### The pressure at which Zn4SiGeSn2O12 (R3) reaches a chosen mean nearest-neighbour distance

The question is which pressure gives Zn4SiGeSn2O12 (R3) a mean nearest-neighbour distance of 1.9084 Å, to within 0.0010 Å, and it is answered by PBE calculations in the unnamed code. Calculations are available only at 0, 2.5, 5 and 10 GPa, so the answer has to be chosen from among these settings.

Starting at 0 GPa, the result is 1.9237 Å.

We know that pressure usually brings the atoms closer together. With the value so far too high, this tells us to continue with 5 GPa, and that run yields 1.9079 Å. This meets the target of 1.9084 Å: at 5 GPa the result is 1.9079 Å, after two runs in all.